Out of 10 point defects in crystals that contain oxygen, which one comes to a change in volume per atom of −0.45 %, within 0.10 %? We check the candidates one after another with PBEsol in the unnamed plane-wave code.

We can start from earlier results, which give the following values of distance to the site's neighbours for the candidates.

```
candidate,crystal structure,defect,mean distance to neighbours (Å)
HfTi3O8,Cm,"N-doped, cell of 36 atoms",2.011
ZrTiPb2O6,P4mm,"V-doped, cell of 40 atoms",1.680
ZnCoPt2O4,P2/m,"P-doped, cell of 32 atoms",2.169
Zr3HfO8,I-42m,"Nb-doped, cell of 48 atoms",2.000
ZrHfO4,I-4m2,"Ta-doped, cell of 30 atoms",2.008
LaAlO3,R-3c,"Ag-doped, cell of 40 atoms",2.088
TiZnO3,R-3,"Cd-doped, cell of 40 atoms",2.246
NiMoO4,P2/c,"Al-doped, cell of 24 atoms",1.918
La2BiO2,I4/mmm,"Sn-doped, cell of 25 atoms",3.893
Si2N2O,Cmc2_1,"Nb-doped, cell of 40 atoms",1.956
```

Earlier results for point defects in crystals that contain oxygen offer a useful guide: those with a larger distance to the site's neighbours mostly have a larger change in volume per atom as well.

First up is Ag-doped LaAlO3, and its change in volume per atom is 3.49 %. That is too high, so the next pick has a smaller distance to the site's neighbours: V-doped ZrTiPb2O6, at 1.680 Å. It gives −0.46 %. With this result, the search is over: this is the crystal we wanted, found after two runs.